### Adjustment of biaxial strain in the (001) plane to reach a target volume per atom in CuF2 (P4_2/mnm)

For CuF2 (P4_2/mnm), the biaxial strain in the (001) plane is sought at which the volume per atom equals 11.82 Å³ within a tolerance of 0.03 Å³. The volume per atom is calculated with MACE-MPA-0 using MACE. Calculations are available only at -2.4, -1.2, 0, +1.2 and +2.4 %.

A first calculation at 0 % yields 11.74 Å³. Stretching a crystal usually gives it more volume, as is known. As the value so far is too low, the search continues with +2.4 %, which produces 12.03 Å³. The last two results, joined by a straight line, point to about +0.7 %. The nearest available setting is used, at +1.2 %, and gives 11.88 Å³. Although 11.82 Å³ lies between the results for 0 % and +1.2 %, which are adjacent among the available settings, both results lie outside the tolerance. The best available setting is therefore +1.2 %, with 11.88 Å³. Linear interpolation between the two gives approximately +0.7 % as the point where the target would be met.